## Screening of films with (110) faces that contain silicon for a target net spin moment per atom

The search concerned 12 films with (110) faces that contain silicon. A net spin moment per atom of 1.04 μB, with a tolerance of 0.03 μB, was to be found, and the candidates were calculated one at a time at the PBEsol level with VASP. The table below gives the mean nearest-neighbour distance of each candidate, as obtained in earlier calculations.

```
candidate           crystal structure                     film  mean nearest-neighbour distance (Å)
CoNiSi2(110)                     Pmm2                    8.6 Å                                2.287
Co3Ni2Si10(110)                     –  10 Å, Ni at the surface                                2.295
CoSi(110)                   CsCl type                    7.8 Å                                2.321
VNiSi(110)               half-Heusler                    3.8 Å                                2.247
CeAlSi(110)                    I4_1md                    4.4 Å                                2.612
VNi2SiGe2(110)                      –    8 Å, V at the surface                                2.336
Fe2Pt3Si(110)                       –  11 Å, Si at the surface                                2.597
CoMoSi(110)              half-Heusler                    5.8 Å                                2.306
V2Ni3Pt3Si3Ge(110)                  –    7 Å, V at the surface                                2.358
Co3Pt2Si(110)                       –  11 Å, Si at the surface                                2.498
CoNiSiGe(110)                    Pmm2                    6.7 Å                                2.322
FeNi2SiGe2(110)                     –   8 Å, Fe at the surface                                2.325
```

In earlier results for films with (110) faces that contain silicon, candidates with a larger mean nearest-neighbour distance mostly showed a larger net spin moment per atom as well. The search is directed accordingly.

V2Ni3Pt3Si3Ge(110) was calculated first, yielding a net spin moment per atom of 0.17 μB. A result below the target was obtained, so Fe2Pt3Si(110) was selected, having a larger mean nearest-neighbour distance of 2.597 Å. The calculation gave 1.03 μB. The target of 1.04 μB is thus met within the tolerance, and the search is concluded after two runs.